This search asks which of 15 crystals that contain oxygen has a minimum direct gap of 1.84 eV, within 0.20 eV. We calculate the minimum direct gap with HSE06 in VASP, one candidate at a time. The table below shows the mean nearest-neighbour distance of each candidate, as found in earlier calculations.

```
candidate            mean nearest-neighbour distance (Å)
CaSi2O5 (C2/c)                                     1.730
SrTaNO2 (P4mm)                                     2.080
CaPb2O5 (C2/c)                                     2.089
Si2N2O (Cmc2_1)                                    1.661
Na2InH4O4F (P4/nmm)                                1.360
MgO (wurtzite)                                     1.971
WO3 (P4/nmm)                                       1.816
BaO2 (I4/mmm)                                      1.877
SnO2 (rutile)                                      2.060
CaGe2O5 (C2/c)                                     1.835
LaCuO2 (R-3m)                                      1.972
AlBiO3 (R-3c)                                      1.999
InGaZnO4 (R3m)                                     1.987
LiLaO2 (P6_3/mmc)                                  1.942
LaLuAl2O6 (P-3m1)                                  1.938
```

Earlier results for crystals that contain oxygen show that those with a larger mean nearest-neighbour distance mostly have a smaller minimum direct gap. This guides the choice among the candidates.

First, we calculate MgO and obtain 5.17 eV. That is too high, so the next candidate has a larger mean nearest-neighbour distance: SrTaNO2, at 2.080 Å. It gives 2.72 eV. Since the value is too high, we move to a larger mean nearest-neighbour distance and calculate CaPb2O5 (2.089 Å), which yields 1.68 eV. With this result inside the tolerance, the search is complete.